The thickness of a film with (100) faces at which the density of states near the Fermi level of W2Mo (C2/m) comes to 1.864 states/eV per atom, within 0.060 states/eV per atom, is sought. Calculations were performed with PBE in SIESTA. No settings other than 4.8, 9.5, 14.3 and 19.1 Å were considered in the calculations.

The search is started at 14.3 Å, where 0.780 states/eV per atom is obtained.

As the value is too low and a single run gives no direction, a further run at 9.5 Å is required. It gives 0.996 states/eV per atom.

Since the target was approached but not reached, the setting is moved further, to 4.8 Å. This gives 1.857 states/eV per atom.

The target 1.864 states/eV per atom is thereby reached within the tolerance, and no further runs were made.